This search aims to find the share of Ba replaced by Sr at which Ba2CaMoO6 (Fm-3m) attains a mean nearest-neighbour distance of 2.149 Å, to within 0.002 Å, using r2SCAN calculations in VASP. Only the settings 0, 25, 50, 75 and 100 % were available for the calculations, and any answer must be drawn from them.

At 75 %, the initial run gives 2.145 Å. That value falls short of the target, but one run alone does not tell which way to move, so we add a run at 100 %, which gives 2.144 Å. The previous step moved away from the target, so we turn to 25 %, on the opposite side, which yields 2.158 Å. The target lies between the results at 25 % and 75 %, so the next run is at 50 %, between the two. It gives 2.157 Å. No setting reached the target. The neighbouring settings 50 % and 75 % bracket 2.149 Å, but neither result falls within the tolerance. The closer of the two is 75 %, at 2.145 Å, and a straight line between the two results reaches the target at about 67 %.